# Searching crystals that contain hydrogen for a target density

Calculations with r2SCAN in VASP, made for one candidate at a time, are to find which of 13 crystals that contain hydrogen has a density of 5.850 g/cm³, within 0.400 g/cm³.

The mean atomic mass of each candidate is already known and is listed below.

| candidate | structure | mean atomic mass (u) |
|---|---|---|
| B5H9 | I4mm | 4.51 |
| HCl | rock salt | 18.23 |
| ZrReH | P4/nmm | 92.81 |
| BaAu2H2 | P6/mmm | 106.66 |
| LaH3O3 | P6_3 | 27.13 |
| H3F2 | P1 | 8.20 |
| Li3HS | Pm-3m | 10.78 |
| TiH | zinc blende | 24.44 |
| LiH3O2 | P6/mmm | 6.99 |
| NbH2 | fluorite | 31.64 |
| SnH2 | cubic Laves | 40.24 |
| Nb2H3 | P-3m1 | 37.77 |
| Ba2H | I4/mmm | 91.89 |

Among crystals that contain hydrogen, a higher mean atomic mass has mostly gone together with a higher density in earlier results, and the choice of candidates follows this trend.

First, TiH is calculated. Its density comes out as 4.002 g/cm³. This is too low, so a crystal with a higher mean atomic mass comes next: SnH2, with a mean atomic mass of 40.24 u. It gives 5.620 g/cm³. The result agrees with 5.850 g/cm³ within the tolerance, which identifies this crystal as the one sought.